Finding the strain along [010] under uniaxial stress that gives ZrGeO4 (Cmmm) a chosen mean nearest-neighbour distance

In this search, the setting that changes is the strain along [010] under uniaxial stress, and the goal is a mean nearest-neighbour distance of 1.9325 Å for ZrGeO4 (Cmmm), within 0.0006 Å. All runs use PET-MAD-S 1.6 in UPET. Only the following settings can be computed: -1, 0, +1 and +2 %.

We begin at 0 %, which gives 1.9307 Å. It is known that stretching a crystal usually moves its atoms apart. Because the result obtained so far is too low, the next run uses +1 %, and it yields 1.9335 Å. The target of 1.9325 Å lies between the results for 0 % and +1 %, two neighbouring settings, but neither of them comes within the tolerance. The closer of the two is +1 %, with 1.9335 Å. A straight line drawn between the two results would reach the target at about +0.6 %.